We search for the biaxial strain in its plane at which the ionisation energy of WS2 (single layer) reaches 5.842 eV within 0.010 eV, using r2SCAN calculations in GPAW 26.7.0. The available settings are limited to 0, +1, +2 and +3 %.

A first run at 0 % gives a value of 5.916 eV. Since the first run starts from the edge of the range and gives too high a value, the search can only move one way. The run with +2 % follows and gives 5.765 eV. The last two runs define a straight line that meets the target at about +1.0 %. We therefore calculate at +1 %, the nearest option, which gives 5.836 eV. This value is within the tolerance, which ends the search.